Calculations with PBE in Quantum ESPRESSO 7.5 determine at which strain along [0001] under uniaxial stress the volume per atom of Zr4HfC2N3 (R-3m) reaches 12.61 Å³ within 0.01 Å³. The accessible settings are limited to 0, +1.2, +2.4 and +3.6 %.

At 0 %, the first run yields 12.44 Å³.

+1.2 % is chosen next because the value is too low and stretching a crystal usually gives it more volume. It gives 12.52 Å³.

From a straight line through the last two results, the target lies at about +2.5 %. We run at +2.4 %, the nearest setting available, and obtain 12.61 Å³.

This is within tolerance of the target, and the search ends.